At what share of S replaced by Se does the volume per atom of SrS (rock salt) come to 27.8 Å³ within 0.2 Å³? I determined this with SevenNet-l3i5+D3(BJ) calculations in SevenNet. The available runs cover 0, 25, 50, 75 and 100 % and nothing in between.

At 75 % the result is 29.3 Å³. That is too high, and one run does not tell me which way to go, so I try 25 % next. It gives 27.7 Å³. That is within the tolerance, so I ended the search here after two runs.